**Finding a crystal with a chosen net spin moment per atom among crystals that contain cobalt**

Which of 12 crystals that contain cobalt has a net spin moment per atom of 0.43 μB, within 0.04 μB? We calculate the net spin moment per atom with optB86b-vdW in VASP, one candidate after another. We use crystal structures that were relaxed beforehand with PBE.

The table below collects the density of states near the Fermi level of every candidate from earlier calculations.

```
candidate          DOS within 0.2 eV of the Fermi level (states/eV per atom)
Co4Cu3Ag (I4/mmm)                                                       1.07
Mn3CoB2 (Fmm2)                                                          1.15
ZrCoH3 (Cmcm)                                                           0.43
Al2CoNi (P4/mmm)                                                        0.49
Co4NiRh2 (Imm2)                                                         1.38
Al2CoRh (P4/mmm)                                                        0.36
Al2CoPt (P4/mmm)                                                        0.36
MnCoNi6 (P4/mmm)                                                        1.20
MnCo2Pd (P4mm)                                                          0.77
Fe3CoB2 (Fmm2)                                                          0.74
CoRuH3 (Cmcm)                                                           0.73
TiCo4Ge (P-6m2)                                                         1.07
```

For crystals that contain cobalt, earlier results link a higher density of states near the Fermi level to a mostly larger net spin moment per atom, and the search relies on this link. We begin with Al2CoPt, which gives 0.19 μB. To bring the result up, we take a crystal with a higher density of states near the Fermi level, namely Al2CoNi at 0.49 states/eV per atom. Its result is 0.13 μB. The rule of thumb fails for Al2CoNi, whose result moves away from the target. Other factors besides the density of states near the Fermi level play a part. We continue with Fe3CoB2, whose density of states near the Fermi level is higher at 0.74 states/eV per atom, because the last result is too low. This yields 1.04 μB. We continue with CoRuH3, whose density of states near the Fermi level is lower at 0.73 states/eV per atom, because the last result is too high. This yields 0.42 μB. This crystal is the one the search looks for, so it ends here.